# Search for a given defect formation energy among point defects in crystals that contain zinc

Among 16 point defects in crystals that contain zinc, the one sought has a defect formation energy of 6.92 eV, allowing 0.20 eV. Its defect formation energy is obtained candidate by candidate with SevenNet-0+D3(BJ) in SevenNet. From earlier calculations, the outward shift of the neighbours of every candidate is already known:

| candidate | crystal structure | defect | mean outward shift of neighbours (Å) |
|---|---|---|---|
| ZnIn2S4 | spinel | In vacancy, cell of 27 atoms | −0.140 |
| ZnCdO2 | R3m | O vacancy (next to 1 Cd and 3 Zn), cell of 27 atoms | 0.051 |
| MgZnSeS | P3m1 | Mg vacancy (next to 1 S and 3 Se), cell of 47 atoms | −0.254 |
| ZnCdSe2 | Pmc2_1 | Se vacancy (site 2 of 2), cell of 31 atoms | −0.023 |
| Mg3ZnF8 | Pmmm | F vacancy (site 2 of 4), cell of 35 atoms | 0.093 |
| ZnGeAs2 | I-42d | Zn vacancy, cell of 31 atoms | −0.307 |
| Ba2ZnGe2O7 | P-42_1m | Ba vacancy, cell of 23 atoms | 0.184 |
| ZnH2O2 | – | O vacancy, sheet, cell of 34 atoms | −1.202 |
| MgZn2CdS4 | P3m1 | Cd vacancy, +1.5% biaxial strain in the (0001) plane, cell of 31 atoms | −0.255 |
| MgZnO2 | P3m1 | Mg vacancy (site 1 of 3), cell of 47 atoms | 0.118 |
| MgZn4Se4S | R3m | Se vacancy (site 1 of 4), cell of 29 atoms | −0.551 |
| ZnF2 | Pbcn | F vacancy, cell of 23 atoms | 0.098 |
| MgZn5O6 | P3m1 | Zn vacancy (site 3 of 5), cell of 35 atoms | 0.276 |
| Zn3SeS2 | I-4m2 | Se vacancy, −1.5% biaxial strain in the (001) plane, cell of 29 atoms | −0.137 |
| Zn5CdO6 | P3m1 | O vacancy (site 1 of 6), cell of 35 atoms | −0.221 |
| ZnSiO3 | Imm2 | Zn-on-Si antisite (site 2 of 2), cell of 30 atoms | 0.203 |

Among point defects in crystals that contain zinc, a larger outward shift of the neighbours has mostly gone with a higher defect formation energy in earlier results, and the search uses this to choose.

Starting with the Se vacancy in MgZn4Se4S gives 3.92 eV.

With the result too low, the Se vacancy in ZnCdSe2 is chosen for its larger outward shift of the neighbours of −0.023 Å. It returns 2.83 eV.

The rule of thumb fails for the Se vacancy in ZnCdSe2, whose result moved away from the target. The search continues with this in mind, as outward shift of the neighbours is not all that matters. With the result too low, the Zn-on-Si antisite in ZnSiO3 is chosen for its larger outward shift of the neighbours of 0.203 Å. It returns 7.42 eV.

On a straight line through the previous two results, the target falls at an outward shift of the neighbours of about 0.178 Å. Next is the Ba vacancy in Ba2ZnGe2O7 (0.184 Å), giving 9.87 eV.

Against expectation, the result for the Ba vacancy in Ba2ZnGe2O7 moves away from the target, so outward shift of the neighbours is not the only influence. Since the result exceeds the target, the O vacancy in ZnCdO2 follows, its outward shift of the neighbours being smaller at 0.051 Å. The result is 3.51 eV.

A straight line through the last two results puts the target at an outward shift of the neighbours of about 0.122 Å. Of the remaining candidates, the Mg vacancy in MgZnO2 comes nearest (0.118 Å) and gives 6.98 eV.

With this result, the crystal sought has been found, and the search stops after six runs.